Among 10 crystals that contain germanium, we look for one whose band gap equals 2.11 eV, within 0.09 eV, calculating one candidate after another with r2SCAN in GPAW 26.7.0.

The following table gives the mean atomic mass of the candidates, known before the search.

```
candidate           mean atomic mass (u)
W2MoSi5Ge (Cm)                     75.19
Ti3GeO8 (Pm)                       28.69
CdAu2GeTe4 (I-42m)                136.17
Ge5SnN8 (Pm)                       42.42
ZrHfSiGe (P2_1/m)                  92.61
Ge2As2Te4S (Cm)                    93.06
CaCu2GeTe4 (I-4)                   93.77
SiGeSnS6 (Cc)                      45.75
GeSn5N8 (F-43m)                    55.59
WSiGe (Cmmm)                       94.85
```

Among crystals that contain germanium, a higher mean atomic mass mostly goes with a smaller band gap, according to earlier results. The search uses this to choose among the candidates. The first candidate is W2MoSi5Ge, with a band gap of 0.00 eV. To bring the result up toward the target, we choose a lower mean atomic mass: Ti3GeO8 with 28.69 u, giving 3.37 eV. Joining the last two results by a straight line gives a mean atomic mass of roughly 46.08 u. We take SiGeSnS6 (45.75 u), the nearest candidate left, and obtain 2.14 eV. The search therefore ends with this crystal as the one sought.